### Finding a crystal with a chosen formation energy among crystals of space group Cm

Which of 12 crystals of space group Cm has a formation energy of -0.6942 eV/atom, within 0.0200 eV/atom? To answer this, candidates are calculated one after another with rev-vdW-DF2 in Quantum ESPRESSO 7.5. Values of volume per atom from earlier calculations are collected for all candidates in the following table.

| candidate | volume per atom (Å³) |
|---|---|
| Mo4Te5SeS2 | 23.04 |
| Ge5Sn3Se8 | 24.98 |
| B3PN2 | 9.69 |
| Bi3SbTe6 | 34.21 |
| Al3AsSeS2 | 20.83 |
| GaInTe2 | 30.12 |
| PbTe3S | 31.84 |
| In6Sn3Te11Se | 30.91 |
| Bi3SbTe4S2 | 31.28 |
| GaBi2SbTe6 | 32.51 |
| Sr2Sn2As3Cl3 | 28.01 |
| Ga5InTe6 | 31.29 |

Earlier results for crystals of space group Cm show that those with a larger volume per atom mostly have a higher formation energy. This was used to guide the choice of the next candidate.

The first calculation, for Ge5Sn3Se8, gives -0.3299 eV/atom.

The value lies above the target. The next candidate, B3PN2, has a smaller volume per atom of 9.69 Å³ and gives -0.6897 eV/atom.

The target is met by B3PN2, with -0.6897 eV/atom. The search took two runs.